Target: a band gap of 0.80 eV for ZrSiC2 (P3m1), within 0.02 eV. Setting varied: biaxial strain in the (0001) plane. Method: PBEsol in Quantum ESPRESSO. Values are available at -2, -1, 0, +1 and +2 %. Other settings have no entries.

First run: at 0 %, 0.68 eV. The result is below the target. A second run at −1 % shows the direction. It gives 0.61 eV.

A linear estimate places the target at about +1.7 %. So the next run is at +2 %, which gives 0.86 eV. By a straight line through the last two points, the target lies at about +1.3 %. Nearest setting: +1 %. Result: 0.76 eV. No setting meets the target. +1 % and +2 % are neighbours, and the target of 0.80 eV lies between their results. Neither result is within the tolerance. The closest is +1 %, with 0.76 eV. A straight line between the two results reaches 0.80 eV at about +1.4 %.